This search looks through 15 crystals of space group P4/mmm for a longitudinal speed of sound of 5.65 km/s, within 0.05 km/s. I ran EAM calculations in LAMMPS for one candidate after another.

Below, each candidate is shown with its mean atomic mass, known in advance.

| candidate | mean atomic mass (u) |
|---|---|
| Cu2AgAu | 108.0 |
| Co2NiPt | 92.9 |
| CoNi6Pt | 75.8 |
| Al9CuAg2 | 43.5 |
| Fe2CoNi | 57.3 |
| Fe6AgPt | 79.8 |
| Fe3Ni4Pt | 74.7 |
| Fe4CoPd5 | 81.4 |
| FeCoPd2 | 81.9 |
| TiTaW2 | 149.1 |
| Co7Cu | 59.5 |
| Ta5W4Mo | 173.6 |
| FeCo2Pd | 70.0 |
| CoCu2Ag | 73.5 |
| FeAgPd6 | 100.3 |

To choose among the candidates, I rely on earlier results for crystals of space group P4/mmm, which show that those with a higher mean atomic mass mostly have a lower longitudinal speed of sound.

Starting candidate: CoCu2Ag, result 4.30 km/s. The result is below the target. Next came Al9CuAg2, with a lower mean atomic mass of 43.5 u, which gave 5.65 km/s. This is the crystal the search was meant to find, and no further candidates need checking.